Calculations with r2SCAN in the unnamed code were used to find the strain along [0001] under uniaxial stress that brought the volume per atom of TaN (WC type) to 10.975 Å³, within 0.020 Å³. Settings available for the runs: 0, +1.5, +3 and +4.5 %. Nothing in between could be run.

First run at +1.5 %: 10.876 Å³.

So far the result was too low. It is known that stretching a crystal usually gives it more volume. On that basis +3 % was chosen next. It gave 10.988 Å³.

That met the target within the tolerance. The search was closed after two runs.